At what strain along [0001] under uniaxial stress does the density of Sc2AlInN4 (R-3m) reach 5.50 g/cm³, within 0.01 g/cm³? Calculations with PBEsol in Quantum ESPRESSO answer this. Runs are possible only at -2, -1, 0, +1 and +2 %.

We start at 0 % and get 5.53 g/cm³. So far the result is too high. We know that stretching a crystal usually lowers its density. That points to +2 %, which gives 5.46 g/cm³. A straight line through the last two runs reaches the target near +0.9 %. The nearest available setting is +1 %, which gives 5.50 g/cm³. The target is 5.50 g/cm³, and this result lies within the tolerance. We stop here.